At which biaxial strain in the (0001) plane does the volume per atom of Si3Ge3N8 (P-6) reach 11.62 Å³, within 0.04 Å³? Calculations with PBE in VASP answer this. Runs are available only at -2, -1, 0, +1 and +2 %.

The search starts at −1 %, which gives 11.41 Å³. So far the value was too low. The next setting, +1 %, lies on the side indicated by the fact that stretching a crystal usually gives it more volume. Its result was 11.79 Å³. A linear estimate points to roughly +0.1 %, so the next run is at the nearest setting, 0 %. It gives 11.60 Å³. The value is close enough to the target, so no further run is needed. The search took three runs.